The task is to find the strain along [100] under uniaxial stress at which BaZr2PbO6 (P4/mmm) has a volume per atom of 14.804 Å³. A deviation of 0.020 Å³ is allowed. Each run is a calculation with r2SCAN, done in VASP. Only the following settings can be computed: -2, -1, 0, +1 and +2 %.

The first run is at 0 %. It gives 14.649 Å³. We have a value that is too low. It is known that stretching a crystal usually gives it more volume. This points to +2 % as the next setting. That run gives 14.814 Å³. The result lies within the tolerance. We are done after two runs.